For LaLuO3 (P3m1), the biaxial strain in the (0001) plane is sought at which the density comes to 8.115 g/cm³, with a tolerance of 0.007 g/cm³. The runs are PBE+D3(BJ) calculations performed in CP2K 2026.2. The set of settings at which runs are possible is limited to -0.75, 0, +0.75 and +1.5 %.

A first calculation at +0.75 % gives 8.164 g/cm³. The current value is too high. It is known that stretching a crystal usually lowers its density. The search therefore moves to +1.5 %, which yields 8.112 g/cm³.

With this result inside the tolerance, the search ends. If the runs are interpolated, exactly 8.115 g/cm³ is reached at roughly +1.457 %.